We determine the strain along [111] under uniaxial stress at which the transverse strain of Ni (fcc) reaches -0.339 % to within 0.040 %, using OFR2 calculations performed with VASP 6.6.1. Runs could be performed exclusively at -1.5, -0.75, +0.75 and +1.5 %, and no intermediate settings were considered.

The first run, at -0.75 %, gives 0.191 %. The current value is too high. As a crystal that is stretched in one direction usually shrinks across it, the appropriate next setting is +0.75 %, for which the calculation returned -0.176 %.

A linear estimate based on the last two runs places the target near +1.42 %. The closest available setting is +1.5 %, which yields -0.341 %. This value lies within the tolerance, and the search therefore ends after three runs.